Exercise: setting the mean nearest-neighbour distance of WMoTe4 (single layer) by changing the biaxial strain in its plane

At which biaxial strain in its plane does the mean nearest-neighbour distance of WMoTe4 (single layer) reach 2.7481 Å, within 0.0006 Å? We answer this with MACE-MPA-0 calculations in MACE. The settings you can choose from are 0, +1.2, +2.4 and +4.8 %, and nothing in between can be run.

We start at +1.2 % and get 2.7518 Å.

The current value is too high. We know that stretching a crystal usually moves its atoms apart. That points to 0 % as the next setting, and it gives 2.7483 Å. This is within the tolerance, so the search ends here.